The density of states near the Fermi level of crystals with the Heusler structure that contain molybdenum and a search for a chosen value

Here we search 10 crystals with the Heusler structure that contain molybdenum for one whose density of states near the Fermi level comes to 0.77 states/eV per atom within 0.02 states/eV per atom. Calculations with PBE in GPAW are run for one candidate at a time. The following table gives, for each candidate, the volume per atom found in earlier calculations.

```
candidate  volume per atom (Å³)
TaWMo2                    16.35
AlCo2Mo                   12.80
Ti2AlMo                   16.03
AlRu2Mo                   14.29
Ta2OsMo                   16.42
Ta2CoMo                   15.72
TiNbMo2                   16.32
AlFe2Mo                   12.54
V2WMo                     14.59
TaNbMo2                   16.82
```

Our choice was guided by earlier results for crystals with the Heusler structure that contain molybdenum, which show that those with a larger volume per atom mostly have a lower density of states near the Fermi level.

We begin the search with TaNbMo2 and obtain a density of states near the Fermi level of 0.62 states/eV per atom.

That is too low. The next candidate should have a smaller volume per atom, so we choose Ti2AlMo, with 16.03 Å³, and obtain 0.71 states/eV per atom.

Drawing a straight line through the last two results, we expect the target near a volume per atom of 15.50 Å³. The closest remaining candidate is Ta2CoMo (15.72 Å³), which yields 0.69 states/eV per atom.

With Ta2CoMo, the value went the wrong way, contrary to what the rule of thumb suggests. Evidently the volume per atom alone does not decide the outcome. We carry on. We need to bring the value up, so the next crystal should have a smaller volume per atom. We pick V2WMo (14.59 Å³) and get 0.75 states/eV per atom.

This is the crystal we were looking for, so the search ends here after four runs.